The question is at which pressure the mean nearest-neighbour distance of NaNO2 (Imm2) reaches 1.5139 Å, within 0.0030 Å. It is answered by calculations with PBEsol in VASP. At settings other than 0, 2.5, 5 and 10 GPa, no runs could be done.

The search begins at 0 GPa, where the result is 1.5662 Å. It is known that pressure usually brings the atoms closer together. With the current value too high, the search therefore moves to 5 GPa, where the result is 1.5329 Å.

A straight line through the last two runs reaches the target at about 7.9 GPa. The nearest available setting is 10 GPa, which gives 1.5147 Å. This result is close enough to the target of 1.5139 Å, so the search stops here, after three runs in total.